We want a crystal with a band gap of 4.104 eV, to within 0.200 eV, from a list of 15 crystals of space group C2. The calculations, with r2SCAN+rVV10 in VASP, go one candidate at a time. The atomic positions and cell shapes come from an earlier relaxation with PBEsol, a different method from the one used for the values themselves.

The mean atomic mass needs no new calculation, since it is known for every candidate. Here it is.

| candidate | mean atomic mass (u) |
|---|---|
| AuAsP2Se7 | 81 |
| TaNb3P4 | 73 |
| Re2N3F3 | 59 |
| TiGe2O6 | 32 |
| ZrSi3O8 | 25 |
| HfTiO4 | 48 |
| Lu3YMg2 | 110 |
| LaYNb2O8 | 45 |
| Zr2HfSi2PbO12 | 45 |
| TiMoSi2Ge2 | 58 |
| Si3SnO8 | 28 |
| TaNbAl6 | 54 |
| HfSi3O8 | 33 |
| NiAuSn6Bi2 | 139 |
| Ta3NbP4 | 95 |

Earlier results for crystals of space group C2 show that those with a higher mean atomic mass mostly have a smaller band gap. This trend guides the choice among the candidates.

For HfTiO4, tried first, the band gap is 2.947 eV. Since the value falls short, the search moves to TiGe2O6, whose mean atomic mass of 32 u is lower. It gives 4.742 eV. Joining the last two results with a straight line points to a mean atomic mass near 38 u. The closest remaining candidate is HfSi3O8, at 33 u, which yields 5.587 eV. Contrary to what the mean atomic mass suggested, HfSi3O8 takes the result further from the target. The rule of thumb has its limits, and we carry on. To bring the value down toward the target, we take LaYNb2O8, with a higher mean atomic mass of 45 u. Its result is 4.012 eV. That result lies within the tolerance, which makes this crystal the one being sought. The search ends after four runs.